The question here is which biaxial strain in the (001) plane brings the density of Fe (bcc) to 7.884 g/cm³, with a tolerance of 0.010 g/cm³. The runs were done with PBE in Quantum ESPRESSO. We can run the calculations at 0, +1, +2 and +3 %, and at no other settings.

Our first run is at +2 %. It yields 7.978 g/cm³. Our value is too high. It is known that stretching a crystal usually lowers its density. Following that, we try +3 % and obtain 7.887 g/cm³. The result lies within the tolerance, and the search is done after two runs.